A target band gap among crystals of three elements

The aim here is to find, among 13 crystals of three elements, one with a band gap of 0.31 eV to within 0.07 eV. Each candidate is calculated in turn using HSE06+D3(BJ) in VASP. The crystal structures had been relaxed beforehand with rev-vdW-DF2.

For guidance, the table below gives the known mean atomic mass of every candidate.

```
candidate  structure  mean atomic mass (u)
Hf2TiTe6        C2/m                130.05
SiSbTe3          R-3                106.53
SiSbS3           R-3                 49.20
Sn2SeS3         P3m1                 68.76
W2SeS3          P3m1                 90.47
AlGaO3           R3m                 28.94
TiSn2Te6        C2/m                116.77
GeSbTe3          R-3                115.44
NbSeS           R-3m                 67.98
Ga3In5S8          Cm                 64.98
SnTeSe         P-3m1                108.43
Mo2SeS3         P3m1                 61.18
GeBiTe3          R-3                132.88
```

The choice is guided by earlier results for crystals of three elements: those whose mean atomic mass is higher mostly have a band gap that is smaller.

Our first calculation, for AlGaO3, yields 3.61 eV. Too high, so a higher mean atomic mass is called for. The next choice is Hf2TiTe6, at 130.05 u, and it yields 0.00 eV. A straight line through the last two results puts the target at a mean atomic mass of about 121.37 u. Of the remaining candidates, TiSn2Te6 (116.77 u) comes closest, and it gives 0.00 eV. With the result below the target, we try SiSbTe3, whose mean atomic mass of 106.53 u is lower. Its result is 0.78 eV. A linear estimate through the two most recent results gives a mean atomic mass of about 112.70 u. Of the candidates still available, GeSbTe3 lies nearest at 115.44 u, and its result is 0.35 eV. This crystal fits the target of 0.31 eV, which ends the search.